Screening crystals that contain cobalt by net spin moment per atom outside the frozen 4f shells

Using PBE in VASP, we work through 11 crystals that contain cobalt, one at a time, in search of a net spin moment per atom outside the frozen 4f shells of 0.328 μB within 0.010 μB.

Earlier calculations give the volume per atom of each candidate, as the following table lists.

| candidate | structure | volume per atom (Å³) |
|---|---|---|
| Dy6GaCo2 | Immm | 24.09 |
| Pr2Cr3CoGe4 | P-4m2 | 18.27 |
| Nd2Zn3Co2Sn | Cmcm | 19.78 |
| TbCoRh4 | Cmcm | 16.11 |
| Sm2Co6NiSi4 | R-3m | 16.14 |
| Tb4MgCo | F-43m | 26.11 |
| Er2Mn5Fe6Co6 | R-3m | 12.82 |
| Ho4CdCo | F-43m | 24.85 |
| Tb2Co7B3 | P6/mmm | 11.63 |
| Dy13Mg7Co4 | R3m | 25.17 |
| HoFe6Co6C6 | R-3m | 9.43 |

The choice follows a trend from earlier results for crystals that contain cobalt: where the volume per atom is larger, the net spin moment per atom outside the frozen 4f shells is mostly smaller. For the first candidate, Nd2Zn3Co2Sn, the calculation yields 0.212 μB. To bring the result up, we take a crystal with a smaller volume per atom, namely Sm2Co6NiSi4 at 16.14 Å³. Its result is 0.334 μB. This crystal is the one the search looks for, so it ends here.